To find the strain along [111] under uniaxial stress at which the transverse strain of MgO (rock salt) is -0.18 %, within 0.04 %, I ran a series of calculations with PET-MAD-S 1.6 in UPET 0.3.1. The settings open to us are -3, -1.5, +1.5 and +3 %, and no other values can be run.

My starting point was -3 %, and the result there was 0.47 %.

The value so far was too high, and since a crystal that is stretched in one direction usually shrinks across it, the next setting had to lie on the side that corrects this. I chose +1.5 %, which gave -0.18 %. Since this lies within the tolerance, the search was complete after two runs.